Picking one of the crystals that contain bromine by its band gap

We have 9 crystals that contain bromine to choose from. We want one with a band gap of 6.2 eV, give or take 0.2 eV. Each candidate is calculated in turn with PBE0@PBE in GPAW. We did not relax the structures with the same method. That step was done with r2SCAN.

The mean atomic mass is already known for every candidate. Here it is:

\begin{tabular}{lrr}
\hline
candidate & structure & mean atomic mass (u) \\
\hline
K2PtBr6 & Fm-3m & 84 \\
Cs3Mg3Br5Cl4 & P-1 & 68 \\
Cs3Mg3BrCl8 & Cm & 56 \\
CsKGe2Br6 & Pm & 80 \\
CsAuBr3 & I4/mmm & 114 \\
RbBr & rock salt & 83 \\
Cs2SnPbBr2Cl4 & I4/mmm & 89 \\
K2TeBr6 & Fm-3m & 76 \\
CsCdBr3 & P6\_3/mmc & 97 \\
\hline
\end{tabular}

Among crystals that contain bromine, a higher mean atomic mass mostly goes with a smaller band gap, according to earlier results. That helps us pick the next candidate.

First up is Cs2SnPbBr2Cl4, with a band gap of 2.3 eV. This is too low, so we go to a crystal with a lower mean atomic mass. That is Cs3Mg3BrCl8, with 56 u. Its result is 6.7 eV. We are above the target. So we look for a higher mean atomic mass. Cs3Mg3Br5Cl4, at 68 u, gives 6.1 eV. The search is over after three runs: this crystal is the one we were looking for.